Which pressure gives GaAs (zinc blende) a volume per atom of 23.20 Å³, within 0.03 Å³? To find out, we calculate the volume per atom with PBE+D3 in Quantum ESPRESSO 7.5 at several settings. Only the settings 0, 0.5, 1, 1.5 and 2 GPa are open to calculation, and no values in between can be tried.

Our first calculation is made at 1 GPa. It gives 22.86 Å³.

So far the value is too low. Physics gives a clear hint here: pressure lowers the volume per atom. Following that hint, we move to 0 GPa and obtain 23.20 Å³.

This result lies within the tolerance, which completes the search.